### Finding the biaxial strain in the (0001) plane that gives ZrHfSe2S2 (P-3m1) a chosen in-plane stress

Which biaxial strain in the (0001) plane gives ZrHfSe2S2 (P-3m1) an in-plane stress of -1.092 GPa, within 0.300 GPa? Runs with PBE+D3(BJ) in VASP settle it. Runs are possible only at the following settings: -2, -1, +1 and +2 %.

The first run, at +2 %, gives 2.796 GPa.

The current value is too high. It is known that more stretching needs more tensile stress. This points to -1 %, and the run there gives -1.117 GPa. This is within the tolerance of the target, so the search ends.